## Screening crystals of space group P3m1 that contain oxygen for a target mean nearest-neighbour distance

The target is a mean nearest-neighbour distance of 2.1430 Å, within 0.0100 Å. There are 12 crystals of space group P3m1 that contain oxygen to choose from. Each is calculated in turn with r2SCAN in the unnamed plane-wave code.

All candidates have a known mean atomic mass. The table gives these values.

```
candidate   mean atomic mass (u)
MgCd2O3                    49.52
MgZn2Ge3O6                 39.08
La2Lu2Y2O9                 63.30
MgCd7O8                    58.70
LaLuO3                     72.38
LaY2ScO6                   45.77
LaLuY2O6                   58.77
MgZn5O6                    37.27
Mg3Zn2CdO6                 34.34
MgZn2Cd3O6                 49.02
Zn3CdO4                    46.57
AlWCO                      59.71
```

Among crystals of space group P3m1 that contain oxygen, a higher mean atomic mass mostly goes with a larger mean nearest-neighbour distance. This follows from earlier results and guides the search.

We start with MgZn5O6, which gives 1.9703 Å. This is too low, so the next candidate has a higher mean atomic mass: MgCd2O3, with 49.52 u. It gives 2.0784 Å. By a linear estimate, the target needs a mean atomic mass of about 56.84 u. Among the remaining crystals, MgCd7O8 is closest at 58.70 u. Its result is 2.1483 Å. The value fits the target within the tolerance. The search ends after three runs.